Choosing the biaxial strain in the (100) plane for a target minimum direct gap in MgCd2Te2S (Imm2)

We want to know at what biaxial strain in the (100) plane the minimum direct gap of MgCd2Te2S (Imm2) comes to 0.818 eV, give or take 0.020 eV. To find out, we run PBE+D3(BJ) in Quantum ESPRESSO. Structure relaxation was done beforehand, using PBE. You can pick from 0, +1, +2 and +3 %, and no other settings are possible for the runs.

Our starting point is +3 %, with a result of 0.531 eV. The first run, at the outermost setting, gave a value that is too low. With that, the search can only move in one direction. Next comes +2 %, with a result of 0.644 eV. Drawing a straight line through the last two results, the target lies near +0.5 %. The nearest available setting, 0 %, gives 0.864 eV. The runs at 0 % and +2 % bracket the target. We go to +1 %, between them, and get 0.756 eV. The target of 0.818 eV lies between the results for the neighbouring settings 0 % and +1 %, but neither result is within the tolerance. The closer of the two is 0 %, with 0.864 eV. A straight line between the two results reaches 0.818 eV at about +0.4 %.